Finding the thickness of a film with (11-20) faces that gives BN (wurtzite) a set minimum direct gap

Find, with HSE06@PBE in GPAW 26.7.0, the thickness of a film with (11-20) faces that gives BN (wurtzite) a minimum direct gap of 5.457 eV within 0.080 eV. The crystal structures were relaxed beforehand with PBE. Runs can be made at 3.8, 6.4, 8.9 and 11.5 Å only.

The run at 8.9 Å comes out at 5.759 eV. Too high, but which way to go is not yet known. At 3.8 Å: 4.168 eV.

The results at 3.8 Å and 8.9 Å bracket the target, so 6.4 Å is tried next: 5.495 eV. This lies within the tolerance. Done after three runs.